# Thickness of a film with (100) faces needed to reach a target mean nearest-neighbour distance for Sc3Ga2N5 (C2/m)

Using UPET with PET-OMAD-S+D3(BJ), we look for the thickness of a film with (100) faces at which the mean nearest-neighbour distance of Sc3Ga2N5 (C2/m) comes to 2.081 Å, to within 0.005 Å. Runs are possible only at 4.5, 9, 13.5 and 18 Å.

First run: 13.5 Å, giving 2.058 Å. That is too low, and one run does not show which way to go, so a second run follows at 18 Å. It gives 2.078 Å. This falls within the tolerance, so the search for 2.081 Å ends with two runs.